Finding the biaxial strain in the (110) plane that gives GaCuSe2 (I-42d) a chosen mean nearest-neighbour distance

We look for the biaxial strain in the (110) plane at which the mean nearest-neighbour distance of GaCuSe2 (I-42d) reaches 2.4098 Å, within 0.0008 Å, using PBEsol in the unnamed code. Any run has to use one of 0, +0.75, +1.5 and +2.25 %.

At +1.5 %, the first result is 2.4041 Å. Next comes +2.25 %, chosen because stretching a crystal usually moves its atoms apart and the value so far is too low. This run gives 2.4095 Å. That is close enough to the target of 2.4098 Å, and the search stops here.